## In search of the right biaxial strain in the (110) plane: the volume per atom of Al2NiRu (P4/mmm)

At which biaxial strain in the (110) plane does the volume per atom of Al2NiRu (P4/mmm) reach 12.589 Å³, within 0.030 Å³? Calculations with PET-MAD-S 1.6 in UPET are used to answer this question. Calculations are available only at the following settings: -1, 0, +1 and +2 %.

A first calculation at -1 % yields 12.418 Å³. It is well established that stretching a crystal usually gives it more volume. As the current result was too low, the setting +1 % was the sensible next choice, and it returned 12.790 Å³. On a linear estimate from the last two runs, the target lies near -0.1 %. The nearest setting on offer is 0 %, with a result of 12.604 Å³. With 12.604 Å³ at 0 %, the target of 12.589 Å³ is reached, and three runs have been made in total.